## Identification of a crystal with a target longitudinal speed of sound among crystals that contain bismuth

Calculations with SevenNet-0 in SevenNet are used to search 14 crystals that contain bismuth for one with a longitudinal speed of sound of 3.30 km/s, within 0.10 km/s. Only one candidate is calculated at a time.

Values of mean atomic mass, already available for all candidates, are listed here.

```
candidate      structure  mean atomic mass (u)
MgHgBi            P4/nmm                 144.6
LuAl2BiO6             R3                  53.4
ScBiSb2Te3Se3         Pm                 111.7
SrCaBi            I4/mmm                 112.2
NiSnBi2O6             R3                  69.1
Bi4IBr3O4             Pm                 105.5
Ca4BiSbO            Cmcm                  72.4
Sr2TaBiO6            R-3                  66.1
Sc2PdPtBi2           R3m                 134.9
GaBi3O6               R3                  79.3
AlGa3Bi2As2           Cm                 100.5
Ba2ScBiO6         P4/mmm                  62.5
Bi4AsIO4            C2/m                 110.2
AlGaBiSb            Pmm2                 106.9
```

For crystals that contain bismuth, earlier results indicate that the longitudinal speed of sound is mostly lower where the mean atomic mass is higher. This trend is used in choosing the next candidate.

The search is begun with ScBiSb2Te3Se3, for which 1.81 km/s is obtained.

As the result is too low, GaBi3O6 is taken next, its mean atomic mass of 79.3 u being lower. The calculation gives 3.43 km/s.

The value lies above the target. A candidate with a higher mean atomic mass is therefore needed, and AlGa3Bi2As2, with 100.5 u, is calculated, giving 3.25 km/s.

The search is concluded here, as this crystal gives the required value.